# Finding the biaxial strain in the (0001) plane at which Zn5TeC2 (P-62m) reaches a target volume per atom

For Zn5TeC2 (P-62m), we look for the biaxial strain in the (0001) plane that gives a volume per atom of 16.29 Å³ within 0.05 Å³. Each run is a calculation with BLYP+D3 in SIESTA. Only the settings -3, -2, -1 and 0 % can be used in the calculations.

At 0 %, the calculation yields 16.89 Å³. Because the current value is too high and stretching a crystal usually gives it more volume, the setting is moved accordingly. The run at -2 % gives 16.27 Å³.

This agrees with the target of 16.29 Å³ within the tolerance, which concludes the search after two runs. By interpolation, the setting giving exactly 16.29 Å³ is about -1.94 %.